# Finding the biaxial strain in the (0001) plane that gives Co2Cu3 (R-3m) the wanted volume per atom

We want to find the biaxial strain in the (0001) plane at which Co2Cu3 (R-3m) has a volume per atom of 11.668 Å³, within 0.020 Å³. The runs are done with PBE in the unnamed code. Keep in mind that calculations are available only at -0.5, 0, +0.5 and +1 %, so the answer has to be one of these settings.

Starting at 0 %, we find 11.542 Å³.
So far the result is too low. Recall that stretching a crystal usually gives it more volume. Following that, we try +1 % next and obtain 11.702 Å³.
With the target bracketed by 0 % and +1 %, we choose +0.5 % between them and get 11.622 Å³.
The search ends without a match. The neighbouring settings +0.5 % and +1 % give results on either side of 11.668 Å³, and both fall outside the tolerance. Of the two, +1 % comes closest, at 11.702 Å³. Interpolating linearly between them puts the target at about +0.79 %.